In this exercise we look among 10 crystals that contain nitrogen for one with a minimum direct gap of 0.34 eV, within 0.07 eV. The minimum direct gap is calculated for one candidate at a time with WC in FLEUR MaX-R8.1. The crystal structures used here had been relaxed beforehand with PBEsol. We can use the mean atomic mass, which is already known for all candidates, and which the table below lists.

| candidate | structure | mean atomic mass (u) |
|---|---|---|
| YAlN2 | R-3m | 36.0 |
| GaInN2 | P3m1 | 53.1 |
| ScAlN2 | P4/mmm | 25.0 |
| Sc2AlN3 | C2/m | 26.5 |
| Sb4N3F3 | C2/m | 58.6 |
| AlN | rock salt | 20.5 |
| InBN2 | R3m | 38.4 |
| Ca2ZnN2 | I4/mmm | 34.7 |
| GaInN2 | R-3m | 53.1 |
| YSc3GaN5 | R3m | 36.4 |

Since earlier results for crystals that contain nitrogen show that those with a higher mean atomic mass mostly have a smaller minimum direct gap, we let the mean atomic mass guide our choice.

The calculation for Ca2ZnN2, our first candidate, yields 1.05 eV. Because the value is above the target, we look for a higher mean atomic mass and take InBN2 (38.4 u). Its result is 0.84 eV. Since we are above the target, the next candidate should have a higher mean atomic mass. We choose GaInN2 (P3m1), whose mean atomic mass is 53.1 u, and get 0.29 eV. This crystal is therefore the one we were looking for, and the search ends here.